# A search among crystals of two elements for a chosen volume per atom

Which of 13 crystals of two elements has a volume per atom of 28.4 Å³, within 0.7 Å³? The volume per atom is calculated for one candidate at a time, with PBE in the unnamed plane-wave code.

Known beforehand is the mean atomic mass of each candidate:

\begin{tabular}{lrr}
\hline
candidate & structure & mean atomic mass (u) \\
\hline
Ti3Se & P-6m2 & 55.64 \\
GaN & P4/mmm & 41.87 \\
HgTe & CsCl type & 164.09 \\
Sb3S2 & Pm-3m & 85.88 \\
NaH3 & C2/c & 6.50 \\
Nb3Si2 & P-3m1 & 66.98 \\
Mg3Hf & I4/mmm & 62.85 \\
Ta2Br & I4\_1/amd & 147.27 \\
BaTe & zinc blende & 132.47 \\
WTe4 & F-43m & 138.85 \\
Cu3P2 & R-3m & 50.52 \\
Cd3O2 & I4/mmm & 73.85 \\
ScHf2 & P6/mmm & 133.98 \\
\hline
\end{tabular}

Among crystals of two elements, a higher mean atomic mass mostly goes with a larger volume per atom. Earlier results show this. We use it to pick the next candidate.

For GaN, the first candidate, the calculation gives 10.3 Å³. Below target, so the search turns to a higher mean atomic mass. BaTe has 132.47 u and gives 60.1 Å³. Linear estimate: mean atomic mass near 74.80 u. Of the remaining crystals, Cd3O2 is closest (73.85 u). The calculation gives 19.3 Å³. By a straight line through the last two points, the target needs a mean atomic mass near 86.92 u. Sb3S2 is closest, at 85.88 u, and gives 28.2 Å³. This is within the tolerance. It is the crystal we were looking for.